# A search among crystals that contain sulfur for a given shear modulus

Among 12 crystals that contain sulfur, a crystal is sought whose shear modulus lies within 2.00 GPa of 19.53 GPa. The shear modulus is obtained candidate by candidate from LDA calculations in GPAW 26.7.0. Earlier calculations give the following values of the formation energy for the candidates.

```
candidate,formation energy (eV/atom)
LiAgS (Cmcm),-0.6614
AlGaS3 (R3c),-0.9532
ZnHgS2 (P3m1),-0.5573
MgHgS2 (P-4m2),-0.8978
K2Li2TeS (Imma),-1.2121
CaMoS4 (I4_1/a),-0.9883
Hg2SeS (P-4m2),-0.2476
NaNbSeS (P-6m2),-1.2588
Y4PS3 (Pm-3m),-2.2036
ScRhS (half-Heusler),-1.1713
ZnCdSeS (P3m1),-0.6850
LiAlS2 (R-3m),-1.3905
```

Within crystals that contain sulfur, earlier results suggest that the shear modulus is mostly lower where the formation energy is higher. The candidates are chosen with this in mind. The first candidate is AlGaS3, whose shear modulus comes out as 47.82 GPa. As the value is too high, the search moved to a higher formation energy, taking Hg2SeS (-0.2476 eV/atom). The outcome was 14.86 GPa. A straight line through the last two results places the target at a formation energy of about -0.3476 eV/atom. Of the remaining candidates, ZnHgS2 comes nearest, at -0.5573 eV/atom, and it gave 23.67 GPa. After three runs, the search is closed without a suitable crystal. The results obtained, read together with the guiding rule, place the required formation energy between -0.5573 eV/atom and -0.2476 eV/atom. No untried candidate lies within these bounds. The nearest value recorded was 23.67 GPa, for ZnHgS2.